# Looking through crystals of space group R3m that contain nitrogen for a wanted transverse speed of sound

Which of 13 crystals of space group R3m that contain nitrogen has a transverse speed of sound of 3.06 km/s, within 0.07 km/s? The transverse speed of sound is calculated with SevenNet-0 in SevenNet, one candidate at a time.

The mean atomic mass of each candidate is already known:

```
candidate,mean atomic mass (u)
GeSn2N4,52.30
Sc4InN5,36.47
SrCaNF,40.18
ZrVCN,42.05
Hf2GeN4,69.38
TiMoN,52.61
AlB4As4N,38.39
Hf2Nb2CrN5,66.48
HfTi2Nb2N5,53.01
ZnSiN2,30.37
Hf2Ti2VN5,57.37
Al5AsP2N2,29.98
ZnGeN2,41.51
```

Earlier results for crystals of space group R3m that contain nitrogen show that those with a higher mean atomic mass mostly have a lower transverse speed of sound. Used this to choose the next candidate.

1. Began with GeSn2N4 and got 3.30 km/s.
2. Since the last result is too high, tried Hf2Ti2VN5 (a higher mean atomic mass, 57.37 u) and got 3.02 km/s.

Match found: this is the crystal that was looked for. Search closed.